Which of 9 crystals that contain indium has an estimated Vickers hardness of 4.68 GPa, within 0.04 GPa? The estimated Vickers hardness is calculated with PET-OMat-S in UPET 0.3.1, one candidate at a time. Earlier calculations give the formation energy for each candidate, as listed below.

```
candidate,formation energy (eV/atom)
AlGa6InSb8 (F-43m),-0.129
AlIn2B2Sb5 (C222_1),0.253
Al2Ga6In4Sb9As3 (Cm),-0.164
AlIn5SbAs4P (Pm),-0.223
Al3GaInSb5 (Pm),-0.125
Ga3In2As5 (C2),-0.283
Al3InSbAsP2 (Pmm2),-0.359
In5Sb2AsP2 (Cm),-0.158
AlGa2In3As6 (P31m),-0.276
```

Earlier results for crystals that contain indium show that those with a higher formation energy mostly have a lower estimated Vickers hardness. This guides the choice of the next candidate.

For a start, AlGa6InSb8 is taken. Its estimated Vickers hardness is 3.99 GPa. Since the value is too low, Al3InSbAsP2 is chosen next for its lower formation energy, -0.359 eV/atom. It gives 5.17 GPa. A straight line through the last two results puts the target at a formation energy of about -0.263 eV/atom. Of the remaining candidates, AlGa2In3As6 comes nearest, with -0.276 eV/atom, and gives 4.46 GPa. A straight line through the last two results reaches the target at a formation energy near -0.302 eV/atom. Next is Ga3In2As5, closest at -0.283 eV/atom, which gives 4.67 GPa. That settles it: this is the crystal that was looked for.